Runs with PET-OMat-S in UPET are used to find the pressure at which CdAs2O6 (P-31m) reaches a volume per atom of 11.1 Å³. A deviation of up to 0.1 Å³ is accepted. We can run at 0, 1.5, 3 and 6 GPa. No other settings are possible.

A run at 3 GPa comes first. It gives 11.4 Å³.

The current value is too high. The next setting follows from physics, because pressure lowers the volume per atom. We choose 6 GPa. It yields 11.1 Å³. This result meets the target. The search stops after two runs.